The task is to find which of 8 films that contain selenium has an electron affinity of 4.5 eV, within 0.1 eV. The electron affinity is calculated one candidate at a time with optB88-vdW in VASP. The structures were not relaxed with the same method. That step had been done with PBEsol beforehand. Here is the band gap of each candidate, taken from earlier calculations:

| candidate | crystal structure | film | band gap (eV) |
|---|---|---|---|
| Pb2SeS(110) | P4/mmm | 12.0 Å | 1.0 |
| Ge5Te2Se2S(010) | Cm | 8.0 Å | 0.7 |
| CdSe(10-10) | wurtzite | 7.5 Å | 1.3 |
| GeSnTeSe(010) | R3m | 8.4 Å | 0.6 |
| OsSe2(001) | – | 9 Å, Se at the surface | 0.3 |
| K2SeBr2O5(11-20) | – | 12 Å, Se at the surface | 2.3 |
| MgPbSeS(11-20) | R3m | 8.0 Å | 1.8 |
| Os3Te2Se4(001) | – | 9 Å, Te at the surface | 0.2 |

A helpful pattern from earlier work on films that contain selenium is that those with a larger band gap mostly have a smaller electron affinity. We can use that to decide which candidate to try. I started with MgPbSeS(11-20), which gives 3.5 eV. The result is below the target. I therefore moved to a crystal with a smaller band gap, namely Os3Te2Se4(001) (0.2 eV), which gives 4.5 eV. That is close enough to 4.5 eV, so the search stops with this crystal.